**Search of crystals that contain zirconium for a set value of effective electron mass**

This section records a search among 11 crystals that contain zirconium for one with an effective electron mass of 1.5 mₑ, with a tolerance of 0.1 mₑ. Candidates are calculated one after another with r2SCAN using the unnamed code. Each structure had first been relaxed with PBEsol. The table below gives the band gap of each candidate, taken from earlier calculations.

| candidate | structure | band gap (eV) |
|---|---|---|
| Ba2CaZr3O9 | Cmmm | 3.8 |
| Zr4GeO10 | R-3m | 2.8 |
| Ca4Zr3HfS12 | Pm | 0.8 |
| SrSc2ZrO6 | Pmc2_1 | 4.1 |
| Ba2ZrPbO6 | I4/m | 2.7 |
| ZrSiSn2O8 | P3m1 | 3.6 |
| ZrSi3Ge2N8 | Pm | 2.9 |
| ZrHfGe2O8 | I-4 | 4.7 |
| Ba3ZrSn2O9 | P4/mmm | 2.3 |
| ZrO2 | P2_1/c | 4.2 |
| ZrTiGe2O6 | Pmm2 | 1.8 |

Earlier results for crystals that contain zirconium show that those with a larger band gap mostly have a larger effective electron mass. This trend, which holds for crystals that contain zirconium, guides the choice of candidates.

The first calculation, for ZrSi3Ge2N8, yields 0.6 mₑ.

Too low, so the search moves to a larger band gap. Ba2CaZr3O9, at 3.8 eV, yields 0.5 mₑ.

This goes against the rule of thumb: Ba2CaZr3O9 lies further from the target, showing that band gap is not the whole story. The search goes on. Since the result falls short of the target, ZrO2 is chosen next for its larger band gap of 4.2 eV. Its value is 1.5 mₑ.

The search therefore ends here, after three runs, with this crystal as the answer.